This entry tracks a search over biaxial strain in the (001) plane for PrO2 (fluorite). The target is a density of states near the Fermi level of 1.477 states/eV per atom within 0.040 states/eV per atom, and each run uses r2SCAN in VASP. Before these calculations, all crystal structures had been relaxed with PBEsol. Runs can be done at -1.5, -1, -0.5 and 0 % only.

The search starts at -0.5 %, which gives 0.720 states/eV per atom. The value lies below the target. Since one run cannot tell which direction helps, a second is made at -1 %, with 0.713 states/eV per atom. The last step moved away from the target, so the search turns to 0 % on the opposite side, with 1.466 states/eV per atom. That is within tolerance, so the search stops here.

The table below collects every run so far, in order of execution.

| strain (%) | DOS within 0.2 eV of the Fermi level (states/eV per atom) |
|---|---|
| -0.5 | 0.720 |
| -1 | 0.713 |
| 0 | 1.466 |